### Finding the strain along [100] under uniaxial stress at which TaW2 (Fmmm) reaches a target Fermi velocity

To find the strain along [100] under uniaxial stress that gives TaW2 (Fmmm) a Fermi velocity of 8.03 ×10⁵ m/s (within 0.02 ×10⁵ m/s), I ran a series of PBEsol calculations in VASP. Of all the settings one might want, only -2, -1, 0, +1 and +2 % can actually be computed.

The first calculation is at 0 % and yields 7.94 ×10⁵ m/s. That is too low, and from one run alone it is not clear which way to go, so a second run is made at +2 %. It gives 7.67 ×10⁵ m/s.

Drawing a straight line through the last two points puts the target near -0.7 %. I used -1 %, the closest available setting, and got 8.03 ×10⁵ m/s. That falls within the tolerance around the target, which ends the search.

Below is a summary of the runs discussed so far, listed in the order they were done.

| strain (%) | mean Fermi velocity (×10⁵ m/s) |
|---|---|
| 0 | 7.94 |
| 2 | 7.67 |
| -1 | 8.03 |